One at a time, 10 crystals of space group P-62m are calculated with r2SCAN in the unnamed plane-wave code until one shows a mean nearest-neighbour distance of 1.946 Å, within 0.030 Å.

Each candidate's mean atomic mass is known beforehand and appears in the table below.

```
candidate    mean atomic mass (u)
Ga2Ni6B                     55.82
Ti6Si2B                     39.35
Ti3Ta3SiGe2                 95.53
SrF2                        41.87
Zr6NiTe2                    95.69
NaO                         19.49
CaF2                        26.02
LaInAu                     150.23
Ti5Ta                       70.05
BaF2                        58.44
```

Earlier results for crystals of space group P-62m show that those with a higher mean atomic mass mostly have a larger mean nearest-neighbour distance, which guides the choice among these candidates.

The first candidate is Ti3Ta3SiGe2, and its mean nearest-neighbour distance comes out as 2.588 Å.

With the result above the target, CaF2 is chosen for its lower mean atomic mass of 26.02 u. It gives 2.339 Å.

That is too high, so a crystal with a lower mean atomic mass comes next: NaO, whose mean atomic mass is 19.49 u. It gives 1.934 Å.

With 1.934 Å, NaO meets the target, after three runs.